At which biaxial strain in the (0001) plane does the strain normal to the plane of CoNi2Cu2 (R3m) come to 0.4 % within 0.1 %? This was determined from a series of EAM calculations performed with LAMMPS 22 Jul 2025. Runs are available at -1.5, -0.75, +0.75 and +1.5 % and at no other settings.

A calculation at +1.5 % gives a value of -0.7 %.

Given that a crystal that is stretched in a plane usually gets thinner across it, and that the value found so far is too low, the search continues at -0.75 %. The result there is 0.4 %. As this falls within the tolerance, the search stops, having taken two runs in total.